Adjusting pressure to reach a target volume per atom in CdSnO2 (P2_1/m)

We want the pressure at which CdSnO2 (P2_1/m) has a volume per atom of 17.272 Å³, with a tolerance of 0.100 Å³. Each run is a PBE calculation in VASP 6.6.1. Runs can be done at 0, 2, 4 and 8 GPa, and at no other setting.

The first run, at 0 GPa, gives 17.953 Å³. The next run uses 2 GPa and gives 17.266 Å³. This choice follows from two facts: the value so far is too high, and pressure lowers the volume per atom. This is within the tolerance, so the search ends. Exactly 17.272 Å³ would lie at about 1.98 GPa, by interpolation between the runs.